This search asks which biaxial strain in its plane gives VClO (single layer) a work function of 5.55 eV, to within 0.02 eV. Each step is a PBEsol calculation in VASP. We can compute the crystal only at 0, +1.2, +2.4 and +4.8 %.

The first run, at 0 %, gives 5.20 eV. The search starts at an extreme setting, and the value there is too low. That leaves only one direction to go. Setting +2.4 % comes next and yields 5.37 eV.

Fitting a straight line to the last two runs, we expect the target at about +4.9 %. The run at +4.8 %, the nearest setting, returns 5.54 eV. This one is within the tolerance, and the search finishes.